Search over shear strain between [100] and [001] for a chosen mean nearest-neighbour distance in AlCo2Ni (I4/mmm)

Search over the shear strain between [100] and [001] for AlCo2Ni (I4/mmm), target mean nearest-neighbour distance 2.475 Å, tolerance 0.001 Å. Method PBEsol, program VASP 6.6.1. The calculations can be done at 0, +0.75, +1.5 and +2.25 % and at no other settings.

Starting at 0 %, the result is 2.488 Å. The starting setting was the end of the available range, and its value was too high. The search can move in one direction only. Next: +0.75 %, giving 2.484 Å.

A linear estimate gives about +2.44 %. Run at +2.25 %, nearest possible: 2.465 Å. Straight-line estimate: +1.46 %. Next run at the nearest available setting, +1.5 %. Result 2.475 Å. The target was 2.475 Å, and this result is within tolerance. Done.